**Finding the strain along [1-100] under uniaxial stress for a target mean nearest-neighbour distance in HfMoN2 (P-6m2)**

At which strain along [1-100] under uniaxial stress does the mean nearest-neighbour distance of HfMoN2 (P-6m2) reach 2.0974 Å, within 0.0002 Å? We answer this with PET-OMat-S calculations in UPET. Only the settings -1.6, -0.8, 0, +0.8 and +1.6 % are available for runs.

At −1.6 %, the calculation gives 2.0835 Å. So far the result is too low. It is known that stretching a crystal usually moves its atoms apart, so −0.8 % is the next setting to try. It gives 2.0890 Å. This moves toward the target without reaching it. Going on to 0 % gives 2.0952 Å. The last step went the right way but not far enough, so the next run is at +0.8 %. It gives 2.0969 Å. Not far enough yet. Going further, to +1.6 %, gives 2.0981 Å. The search ends without a match. The target of 2.0974 Å falls between the results of the neighbouring settings +0.8 % and +1.6 %, and both miss it by more than the tolerance. +0.8 % comes closest, at 2.0969 Å. Linear interpolation puts the target near +1.13 %.